# Determination of the strain along [010] under uniaxial stress that yields a prescribed uniaxial stress in NbMo3 (Cmmm)

A sequence of runs with r2SCAN in GPAW is carried out to identify the strain along [010] under uniaxial stress at which the uniaxial stress of NbMo3 (Cmmm) equals 2.4 GPa within 0.5 GPa. The settings considered here are restricted to -2, -1, +1 and +2 %.

Starting at −2 %, the calculation gives −5.6 GPa.

It is known that more stretching needs more tensile stress. With the current value too low, the calculation was therefore repeated at +1 %, which yielded 2.5 GPa.

With this value, the target of 2.4 GPa is met within the tolerance, so the search was ended after two runs.

By interpolation between the runs, the target of exactly 2.4 GPa is placed at about +0.96 %.